Dependence of the volume per atom of CsSnI2Br (P4/mmm) on the strain along [100] under uniaxial stress and search for a target value

Calculations with PBEsol, performed in GPAW 26.7.0, are used to find the strain along [100] under uniaxial stress that brings the volume per atom of CsSnI2Br (P4/mmm) to 43.6 Å³ within 0.1 Å³. The settings accessible to the calculations are restricted to -2, -1, 0, +1 and +2 %.

A first run at -2 % gives 43.1 Å³.

It is known that stretching a crystal usually gives it more volume. With the value so far too low, 0 % was therefore calculated next, giving 43.9 Å³.

A linear estimate from the last two runs places the target at about -0.7 %. The calculation is therefore performed at -1 %, the closest available setting, and yields 43.6 Å³.

This is within the tolerance of the target, 43.6 Å³, and the search was ended after three runs.